## Adjustment of share of Ni replaced by Pt to reach the required mean nearest-neighbour distance of NiSi (Pnma)

For NiSi (Pnma), the share of Ni replaced by Pt is varied until the mean nearest-neighbour distance equals 2.384 Å within 0.007 Å. Each run is a PET-OMat-S calculation in UPET 0.3.1. The accessible settings are limited to 0, 25, 50, 75 and 100 %.

The search starts at 100 %, which gives 2.430 Å.

Result of the first run, made at an extreme setting: too high. This leaves settings on one side only. 75 % is run next and gives 2.388 Å. This satisfies the tolerance, so no further runs are needed. Total: two runs.